We seek the pressure at which TiTaC2 (P4/mmm) has a Fermi velocity of 6.829 ×10⁵ m/s, to within 0.009 ×10⁵ m/s, and we use LDA+SOC in GPAW to find it. The geometries rest on PBEsol, with which we relax each crystal before the calculations reported here. The calculations cover only the settings 0, 5, 10 and 15 GPa.

At 0 GPa, the starting point, the calculation yields 6.758 ×10⁵ m/s. With the first run at the outermost setting and its value too low, all remaining settings lie on a single side. The calculation therefore continues with 5 GPa, which yields 6.824 ×10⁵ m/s. With this value inside the tolerance, the search stops. It takes two runs in all.